To find where the band gap of Ge3SnO8 (Immm) comes to 0.857 eV, within 0.010 eV, we vary the strain along [010] under uniaxial stress and calculate each setting with PBE+D3 in SIESTA 5.4.2. All calculations start from crystal structures that PBEsol has already relaxed. Each candidate setting must come from this list: -2.4, -1.2, 0, +1.2 and +2.4 %.

We start at 0 % and obtain 0.984 eV. Too high. To find the direction, we add a run at -1.2 % and obtain 1.058 eV. Drawing a straight line through the two latest points puts the target near +2.1 %. At +2.4 %, the nearest setting we can use, the value is 0.861 eV. That meets the target of 0.857 eV within the tolerance, so no further runs are needed.